Which of the crystals that contain tantalum has the required density of states near the Fermi level?

Worked exercise: from a list of 13 crystals that contain tantalum, identify one with a density of states near the Fermi level of 0.545 states/eV per atom, give or take 0.020 states/eV per atom. The calculations use r2SCAN in VASP and are done one by one.

The following table lists the volume per atom of the candidates, as found in earlier calculations.

\begin{tabular}{lrr}
\hline
candidate & structure & volume per atom (Å³) \\
\hline
Ta2NbP3 & P-3m1 & 16.134 \\
Ta5NbC3 & P31m & 13.883 \\
HfTa2NbC4 & P2/m & 11.451 \\
TiTaAl3Co3 & Pmm2 & 13.389 \\
Ta5Nb & P2/m & 18.098 \\
TaPd2 & I4/mmm & 15.845 \\
Ta3W2 & Fmmm & 17.130 \\
Ta2SiGe & Immm & 16.158 \\
TaWSi2 & R-3m & 16.235 \\
TiTaSi4 & F222 & 14.216 \\
TaSO & Cmmm & 15.375 \\
TaNb2N3 & I4/mmm & 10.763 \\
TaSi & Cmmm & 15.578 \\
\hline
\end{tabular}

Among crystals that contain tantalum, a larger volume per atom has mostly gone with a higher density of states near the Fermi level in earlier results, and this guides which candidate to try.

The search opens with TaSi, which gives 0.388 states/eV per atom.

The result is below the target. The next candidate should have a larger volume per atom, and TaWSi2, at 16.235 Å³, gives 0.691 states/eV per atom.

The straight line through the last pair of results reaches the target at a volume per atom of about 15.918 Å³. We therefore take TaPd2, whose volume per atom is 15.845 Å³, and find 0.430 states/eV per atom.

That is too low, so we turn to a crystal with a larger volume per atom: Ta2SiGe, whose volume per atom is 16.158 Å³. It gives 0.439 states/eV per atom.

The search closes without a result. Both the rule used to choose candidates and the values computed so far point to a volume per atom in the interval from 16.158 Å³ to 16.235 Å³, and no candidate left untested lies in it. Of the crystals examined, Ta2SiGe came closest, at 0.439 states/eV per atom.